We look for the strain along [010] under uniaxial stress that gives ZrHfO4 (Pc) a uniaxial stress of −4.197 GPa, within 0.600 GPa. Each run is a PBE calculation in VASP. Pick the setting from this list: -2, -1, +1 and +2 %. Other values cannot be run.

At +2 %, the first run gives 6.496 GPa. With −1 % we get −2.906 GPa. We chose this setting because the last value was too high and more stretching needs more tensile stress.

That was the right direction, but we are not there yet. Next we run at −2 %. It gives −5.867 GPa. No setting meets the tolerance. The neighbouring settings −2 % and −1 % give results on either side of −4.197 GPa. The better of the two is −1 %, at −2.906 GPa. Linear interpolation puts the target near −1.4 %.